# Search among films with (110) faces that contain nickel for a crystal with the wanted maximum atomic spin moment

Runs with PBE in SIESTA are made on 10 films with (110) faces that contain nickel, one candidate at a time, to find one with a maximum atomic spin moment of 3.7 μB to within 0.1 μB. These runs used structures relaxed previously with PBEsol.

Earlier calculations give the following values of density of states near the Fermi level for the candidates.

```json
[
  {"candidate": "Ni6AuPd(110)", "crystal structure": "–", "film": "8 Å, Au at the surface", "DOS within 0.2 eV of the Fermi level (states/eV per atom)": 1.6},
  {"candidate": "MnCrNiPd(110)", "crystal structure": "–", "film": "8 Å, Cr at the surface", "DOS within 0.2 eV of the Fermi level (states/eV per atom)": 1.1},
  {"candidate": "FeNi(110)", "crystal structure": "P4/mmm", "film": "5.1 Å", "DOS within 0.2 eV of the Fermi level (states/eV per atom)": 1.2},
  {"candidate": "CoNiCu(110)", "crystal structure": "I4mm", "film": "7.0 Å", "DOS within 0.2 eV of the Fermi level (states/eV per atom)": 1.1},
  {"candidate": "FeCoNi(110)", "crystal structure": "I4mm", "film": "8.7 Å", "DOS within 0.2 eV of the Fermi level (states/eV per atom)": 1.1},
  {"candidate": "CoNiPd(110)", "crystal structure": "I4mm", "film": "7.3 Å", "DOS within 0.2 eV of the Fermi level (states/eV per atom)": 1.2},
  {"candidate": "NiAg(110)", "crystal structure": "CsCl type", "film": "8.5 Å", "DOS within 0.2 eV of the Fermi level (states/eV per atom)": 1.4},
  {"candidate": "Fe2NiPt(110)", "crystal structure": "Pmmm", "film": "6.3 Å", "DOS within 0.2 eV of the Fermi level (states/eV per atom)": 0.8},
  {"candidate": "InNi6Pd(110)", "crystal structure": "–", "film": "8 Å, In at the surface", "DOS within 0.2 eV of the Fermi level (states/eV per atom)": 1.5},
  {"candidate": "MnNi(110)", "crystal structure": "CsCl type", "film": "8.1 Å", "DOS within 0.2 eV of the Fermi level (states/eV per atom)": 0.6}
]
```

Among films with (110) faces that contain nickel, a higher density of states near the Fermi level has mostly gone with a smaller maximum atomic spin moment in earlier results. The search uses this as a guide. The calculation for NiAg(110), the first candidate, gives 0.5 μB. As the result is below the target, the next candidate should have a lower density of states near the Fermi level. Fe2NiPt(110), at 0.8 states/eV per atom, comes out at 2.9 μB. The last two results, joined by a straight line, point to a density of states near the Fermi level of about 0.6 states/eV per atom. Running MnNi(110) (0.6 states/eV per atom), the nearest remaining, gives 3.7 μB. That is the one. Three runs in all.